Which pressure gives Ga3BP2N2 (P3m1) a density of 4.72 g/cm³, within 0.02 g/cm³? Runs with PBEsol in VASP are used to find it. Runs are available only at 0, 3, 6, 9 and 12 GPa.

At 0 GPa, the first run gives 4.60 g/cm³.

So far the result is too low. Because pressure raises the density, the search moved to 3 GPa. That run gave 4.71 g/cm³.

This value lies close enough to the target of 4.72 g/cm³. The search is complete.